The task is to find a crystal with a Debye temperature of 280.5 K, within 6.0 K, among 12 crystals that contain arsenic. Calculations run one by one with PET-OMat-S in UPET.

The table lists the mean atomic mass of all candidates, known beforehand.

```
candidate,mean atomic mass (u)
Na5Cd2As3 (I4/mmm),56.5
GaIn2SbAs2 (Imm2),95.2
CaBe2AsP (C2/m),32.8
AlGaInAs3 (Pm),72.7
ZnSnAsP (Cc),72.5
AlGa4In3As8 (Pm),78.1
In5Sb4As (R3m),113.6
Al3Ga3BiAs5 (P3m1),72.8
AlIn5As4P2 (Pmm2),80.2
Al4SbAs2P (Amm2),51.3
CrMoAs4 (P2/m),74.6
Ga4In2As3P3 (P3m1),68.9
```

The search relies on earlier results for crystals that contain arsenic. In these, the Debye temperature is mostly lower where the mean atomic mass is higher. The search starts with AlIn5As4P2, which gives 269.3 K. Too low. So the next pick has a lower mean atomic mass. CrMoAs4, with 74.6 u, gives 375.8 K. By a straight line through the last two points, the target lies at a mean atomic mass of about 79.6 u. The next pick is AlGa4In3As8 (78.1 u), which gives 283.0 K. This is the crystal that was looked for. The search ends here.